The task is to find the strain along [100] under uniaxial stress at which HfPt3Si4 (Pm) has a volume per atom of 16.074 Å³, to within 0.005 Å³. The calculations use r2SCAN in VASP. Only the following settings are available for runs: 0, +0.8, +1.6 and +2.4 %.

The run at 0 % comes first and gives 16.050 Å³.

Here stretching a crystal usually gives it more volume. With the value so far too low, that places the next run at +0.8 %, and the result there is 16.076 Å³.

That is within the tolerance, and the search is complete.

If we interpolate between the runs, we find that 16.074 Å³ itself would be reached near +0.738 %.